Finding the pressure that gives Cd2AsCl (P3m1) a chosen density

The question is which pressure brings the density of Cd2AsCl (P3m1) to 5.72 g/cm³, within 0.05 g/cm³. Runs with PBE+D3(BJ) in CP2K are used to find it. The available runs cover the settings 0, 1.5, 3, 4.5 and 6 GPa. No other setting can be run.

The initial setting is 0 GPa. It gives 4.75 g/cm³.
The value obtained so far was too low. It is known that pressure raises the density. The next run therefore used 1.5 GPa, on the side this points to. It gave 5.01 g/cm³.
Drawing a straight line through the last two points places the target near 5.6 GPa. At 6 GPa, the nearest setting, the result is 5.75 g/cm³.
With this result, the target of 5.72 g/cm³ is met within the tolerance. The search is complete.